## Effect of strain along [100] under uniaxial stress on the band gap of Ta2O5 (Cmmm)

Calculations with PBEsol in VASP locate the strain along [100] under uniaxial stress that brings the band gap of Ta2O5 (Cmmm) to 2.042 eV, within 0.009 eV. The computed data cover only the settings 0, +1.5, +3 and +4.5 %.

At 0 % the result is 2.104 eV.

Since the result at the extreme setting was already too high, the search continues on the one remaining side with +1.5 %, which gives 2.042 eV.

This meets the target within the tolerance and concludes the search.